For NbSbN2Cl2 (R3m), the task is to tune the shear strain between [1-100] and [0001] until the mean nearest-neighbour distance is 2.3103 Å to within 0.0008 Å. The calculations were done with PBE+D3(BJ) in VASP. Runs are limited to 0, +2.25, +4.5 and +6.75 %, and no other settings are available.

The first run, at +4.5 %, gives 2.3028 Å. Too low. With only one point it isn't clear which way to move, so I tried +2.25 % next and got 2.3079 Å. Still not there, though the change went the right way. The next run, at 0 %, gives 2.3117 Å. No setting hits the target here. 0 % and +2.25 % are neighbours, and 2.3103 Å lies between their results, but neither lands within the tolerance. The closest is 0 %, with 2.3117 Å. A straight line between the two results reaches 2.3103 Å at about +0.8 %.